Ba2HfTiO6 (Fm-3m): setting the mean nearest-neighbour distance by biaxial strain in the (001) plane

The question is which biaxial strain in the (001) plane brings the mean nearest-neighbour distance of Ba2HfTiO6 (Fm-3m) to 2.12 Å, within 0.01 Å. Calculations with PBEsol in VASP answer it. The available settings are -3, -2, -1 and 0 %. No others can be run.

The search starts at 0 %. The result is 2.17 Å.

So far the result is too high. Since stretching a crystal usually moves its atoms apart, the next setting is −1 %. It gave 2.15 Å.

The value improved but still misses the target. The search moves on to −3 % and gets 2.12 Å.

This meets the target of 2.12 Å within the tolerance. The search stops after three runs.